## Matching a required effective hole mass within a set of crystals of space group Cm that contain sulfur

Out of 12 crystals of space group Cm that contain sulfur, the search looks for one with an effective hole mass of 0.470 mₑ ± 0.020 mₑ. Each candidate is calculated in turn with r2SCAN in VASP 6.6.1. The band gap of each candidate is known from earlier calculations and is listed below.

```
candidate,band gap (eV)
MgPb4Se2S3,0.942
Cd5HgS6,1.190
ZnCd3TeSe2S,1.049
Ge2Bi2S5,0.726
Zn4Te3S,1.129
MgCd4HgSeS5,1.427
Li2HgSnSe3S,1.344
Li4Nb4SO7,1.615
Mg6Se5S,3.393
Mg5TeSe2S2,2.338
MgCd2HgTe2S2,0.479
Zn3CdHg2S6,1.110
```

The choice of candidate is guided by earlier results for crystals of space group Cm that contain sulfur: where the band gap is larger, the effective hole mass is mostly larger as well.

The search starts with Cd5HgS6, which gives 0.301 mₑ. Since the result is below target, Li4Nb4SO7 is chosen for its larger band gap of 1.615 eV. It gives 0.726 mₑ. The straight line through the two most recent results reaches the target at a band gap of about 1.359 eV. Li2HgSnSe3S, whose band gap of 1.344 eV is nearest, yields 0.459 mₑ. The result is close enough to 0.470 mₑ, so this is the crystal that was looked for. The search took three runs.